The band gap of crystals that contain oxygen: a search for a wanted value

The task is to find, among 14 crystals that contain oxygen, a crystal with a band gap of 5.32 eV, within 0.20 eV. We calculate the band gap for one candidate after another, with HSE06 in the unnamed code.

Earlier calculations provide the formation energy of every candidate, which we collect here.

| candidate | structure | formation energy (eV/atom) |
|---|---|---|
| AlWO4 | Cmmm | −2.4579 |
| MgTiO3 | R-3 | −3.1027 |
| Ga2O3 | C2/m | −1.9578 |
| KNbO3 | P4mm | −2.5929 |
| SrPb3O4 | I4mm | −1.4071 |
| Zr2TiGeO8 | Cmm2 | −2.9368 |
| TiSn3O8 | Immm | −2.0365 |
| BaGa2O4 | P6_322 | −2.2929 |
| LaLu3Al4O12 | Im-3m | −3.2808 |
| LuScNb2O8 | I-4m2 | −3.0948 |
| CdPbO3 | R-3 | −0.9145 |
| CaWO4 | I4_1/a | −2.6665 |
| Lu3Si5N9O | Pbcm | −1.6292 |
| AlCuO2 | R-3m | −2.1917 |

The choice is guided by what earlier results show for crystals that contain oxygen. Within this group, a higher formation energy mostly comes with a smaller band gap. We begin with Zr2TiGeO8, which gives 3.85 eV. Since the value is too low, the next candidate should have a lower formation energy. We take MgTiO3, with −3.1027 eV/atom, which gives 5.37 eV. This is close enough to the target, so we have found the crystal in question.